Screening films that contain oxygen for a chosen ionisation energy

This section searches 10 films that contain oxygen for an ionisation energy of 2.934 eV, within 0.100 eV. Each candidate is calculated in turn with PBE in VASP 6.6.1.

Earlier calculations give the mean nearest-neighbour distance for every candidate. They are listed below.

| candidate | crystal structure | film | mean nearest-neighbour distance (Å) |
|---|---|---|---|
| LaInO3(001) | Pnma | 11.5 Å | 2.21 |
| Mg3ZnO4(11-20) | R-3m | 7.6 Å | 2.05 |
| MgTiO3(001) | C2/m | 17.8 Å | 1.91 |
| LaLuO3(11-20) | – | 8 Å, La at the surface | 2.18 |
| TiSiO4(100) | Cmmm | 6.3 Å | 1.76 |
| ZnSnO3(0001) | R-3 | 4.8 Å | 1.95 |
| LaZnSbO(100) | P4/nmm | 6.4 Å | 2.48 |
| GaInO3(100) | C2/m | 12.9 Å | 1.93 |
| SnO2(0001) | P3_221 | 8.5 Å | 1.98 |
| LiNbO3(10-11) | R-3 | 4.3 Å | 1.86 |

For films that contain oxygen, earlier results link mean nearest-neighbour distance and ionisation energy. A higher value of one mostly comes with a lower value of the other. The choice of candidates follows this.

1. The first candidate is ZnSnO3(0001). Its ionisation energy comes out as 6.689 eV.
2. The target is lower than this. A larger mean nearest-neighbour distance is needed. LaZnSbO(100), with 2.48 Å, yields 2.866 eV.

This is within the tolerance. This crystal is the one sought.